Ga6P5N (C222): solving for the biaxial strain in the (001) plane at a wanted density

Target: density of Ga6P5N (C222) equal to 4.208 g/cm³ within 0.008 g/cm³, varying biaxial strain in the (001) plane. Method PET-OMat-S, code UPET. Only -1.2, 0, +1.2 and +2.4 % can be run, and nothing in between.

I began at 0 % and got 4.260 g/cm³. Current result: too high. Stretching a crystal usually lowers its density, so the correction points one way, and +2.4 % is the next run. It gives 4.151 g/cm³. From a linear estimate the target lies at about +1.1 %, so next is +1.2 %, the closest available. It gives 4.204 g/cm³. The target was 4.208 g/cm³, and this result is within the tolerance, which ends the search.

All runs described above, in the order they were made:

```
strain (%)  density (g/cm³)
0                     4.260
2.4                   4.151
1.2                   4.204
```